The question here is at which biaxial strain in the (0001) plane the volume per atom of Co11Pd3 (P3m1) reaches 11.884 Å³, within 0.030 Å³, and we answer it with EAM calculations in LAMMPS 22 Jul 2025. The settings open to us are -2.4, -1.2, 0, +1.2 and +2.4 %, and no runs are possible in between.

The first run, at 0 %, gives 12.072 Å³. Our current value is too high. Physics points the way here: stretching a crystal usually gives it more volume. Following that, we moved to −2.4 % and obtained 11.736 Å³. A straight line through the last two runs reaches the target at about −1.3 %. The nearest available setting is −1.2 %, and it gives 11.903 Å³. This lies within the tolerance of the target, so the search ends here, after three runs.